## The minimum optical phonon frequency of crystals of space group P3m1 and the choice of one crystal to match a target

Using PET-OMAD-S in UPET, we calculated the minimum optical phonon frequency of one candidate at a time, looking among 11 crystals of space group P3m1 for a value of 37.91 cm⁻¹ within 4.00 cm⁻¹.

Each candidate's volume per atom had been calculated earlier. The values were as follows.

```
candidate	volume per atom (Å³)
Zn2TeSe	25.2
Cd3Te2Se	32.1
InAgSe2	27.6
TaWMo3N5	10.1
HfTiNbN3	10.4
AlGa2Sb3	28.7
MgZn3Te2S2	24.4
GeSn4C	25.7
MgHg2SeS2	25.5
TaSi5C6	11.0
MgZnO2	11.9
```

Among crystals of space group P3m1, earlier results showed that the minimum optical phonon frequency was mostly lower where the volume per atom was larger. The search followed this trend.

1. Starting with InAgSe2, we found a minimum optical phonon frequency of 24.12 cm⁻¹.
2. The last value fell short of the target, so MgZn3Te2S2, with its smaller volume per atom of 24.4 Å³, was calculated next, giving 35.14 cm⁻¹.

The result was within the tolerance of the target, which identified this crystal as the one sought.